We ask at which share of Tl replaced by In the band gap of Tl3SbS4 (I-43m) reaches 1.601 eV, within 0.040 eV, and answer this with HSE06@PBE calculations in GPAW 26.7.0. The geometries used throughout were relaxed beforehand with PBE, a different method from the one used for the properties. Runs are available at 0, 33.3, 66.7 and 100 % and at no other settings.

Our first calculation was done at 66.7 %. It yields 1.371 eV. The value lies below the target. With only one point we cannot tell the direction, so we tried 33.3 % next and obtained 1.614 eV. The result falls within the tolerance, so this setting is the one we keep.